Which of 8 crystals that contain antimony has a minimum direct gap of 1.971 eV, within 0.060 eV? Candidates are calculated one at a time with MS2 in GPAW. Structural relaxation had been carried out beforehand with PBEsol.

For all candidates the mean atomic mass is known in advance. The values are:

| candidate | mean atomic mass (u) |
|---|---|
| GaInSbP (R3m) | 84.3 |
| HfFe2MoSb2 (R3m) | 104.9 |
| AlSb (wurtzite) | 74.4 |
| LiSbF6 (R-3) | 30.3 |
| Al2GaSbP2 (P3m1) | 51.2 |
| GaB3SbAs3 (Pmm2) | 56.1 |
| Al3GaSbAs3 (Pmm2) | 62.1 |
| B3SbAs2 (P3m1) | 50.7 |

The choice was guided by earlier results for crystals that contain antimony, in which a higher mean atomic mass mostly comes with a smaller minimum direct gap.

The first calculation is for Al3GaSbAs3 and gives 1.265 eV.

Because the result is too low, Al2GaSbP2 is calculated next, as its mean atomic mass of 51.2 u is lower. It gives 1.050 eV.

The result for Al2GaSbP2 moved away from the target, against the rule of thumb. The mean atomic mass therefore does not determine the result alone. Since the value is too low, the next candidate should have a lower mean atomic mass. LiSbF6 (30.3 u) is chosen and gives 5.781 eV.

From the last two results, a linear estimate gives roughly 47.1 u for the mean atomic mass. The candidate left that comes nearest is B3SbAs2 (50.7 u). It gives 2.004 eV.

The search ends here, as this crystal fits the target. In total, four runs were made.